A search over films with (010) faces for a target band gap

Take 11 films with (010) faces. We look for a band gap of 2.8 eV, with a tolerance of 0.1 eV. We calculate one crystal after another with r2SCAN in the unnamed plane-wave code. We start from what earlier calculations give us. That is the mean nearest-neighbour distance of every candidate, listed below.

```
candidate           crystal structure    film  mean nearest-neighbour distance (Å)
BaMgF4(010)                    Cmc2_1  21.9 Å                                2.074
NaLi2Sc3N3Cl3(010)                 Cm  10.0 Å                                2.175
Ti5Nb(010)                         Cm   8.5 Å                                2.735
Zn2SiO4(010)                     Pbam   9.4 Å                                1.826
Cu2SnTe3(010)                    Imm2  12.9 Å                                2.574
NbAlO4(010)                      Pbcn  16.9 Å                                1.848
ZrTiSi4(010)                     Amm2   7.2 Å                                2.485
LaInCu2O4(010)                   C2/m   5.5 Å                                1.901
Al6As5P(010)                       Cm   6.0 Å                                2.408
W2MoSi5Ge(010)                     Cm   9.1 Å                                2.526
LaSi(010)                        Pnma   5.9 Å                                2.765
```

Earlier results give us a hint for films with (010) faces. Those with a larger mean nearest-neighbour distance mostly have a smaller band gap. We let this guide the choice.

Take LaSi(010) first. It gives 0.0 eV.

We fell short. So we pick Al6As5P(010), which has a smaller mean nearest-neighbour distance of 2.408 Å. The result is 0.7 eV.

That is too low. So we want a crystal whose mean nearest-neighbour distance is smaller. We take BaMgF4(010), with a mean nearest-neighbour distance of 2.074 Å. It gives 7.6 eV.

Too high. We move to NaLi2Sc3N3Cl3(010), whose mean nearest-neighbour distance is larger at 2.175 Å. That gives 2.8 eV.

This meets 2.8 eV within the tolerance. So the search has found its crystal.